## Setting the density of Al3B4PN6 (Imm2) by adjustment of the biaxial strain in the (100) plane

For Al3B4PN6 (Imm2), the aim is a density of 3.20 g/cm³, within 0.01 g/cm³, and the quantity to be varied is the biaxial strain in the (100) plane. The calculations were carried out at the PBE level in VASP 6.6.1. Calculations are, however, available only at 0, +1, +2 and +3 %, so the answer must be drawn from these settings alone.

Starting at 0 %, one obtains 3.30 g/cm³.

Because stretching a crystal usually lowers its density, a value that is too high indicates which side of the range to explore. The next run, at +1 %, yields 3.25 g/cm³.

A straight line through the last two runs reaches the target at about +2.0 %. The nearest available setting is +2 %, which gives 3.20 g/cm³.

As this is within the tolerance of the target, the search is complete, having required three runs in all.